Using the unnamed code with PBEsol, I searched for the strain along [100] under uniaxial stress at which the transverse strain of SrNiCuAs2 (I-4m2) comes to -0.869 %, within 0.100 %. The runs are limited to the following settings: -3, -1.5, +1.5 and +3 %.

Starting point -1.5 %, result 0.710 %. The value so far is too high. Since a crystal that is stretched in one direction usually shrinks across it, the next run goes to +1.5 %, which gives -0.508 %. The last two runs, joined by a straight line, hit the target at roughly +2.4 %. +3 % is the nearest setting I can use, and it gives -0.921 %. That is within the tolerance, so the search stops here.